### Finding the biaxial strain in the (001) plane that gives HfSiO4 (I4_1/amd) the band gap we want

For HfSiO4 (I4_1/amd), we look for the biaxial strain in the (001) plane that brings the band gap to 8.55 eV, within 0.01 eV. Each run uses DSH in VASP. We don't relax the structures in these runs. That step uses r2SCAN, a different method, and happens first. The runs are limited to 0, +1, +2 and +3 %, and nothing in between.

At +3 %, our first calculation gives 8.46 eV.

Starting at an end of the range, we get a value that is too low. That leaves one direction to search in. +2 % comes next and gives 8.55 eV.

This one lands close enough to 8.55 eV, inside the tolerance, and the search ends.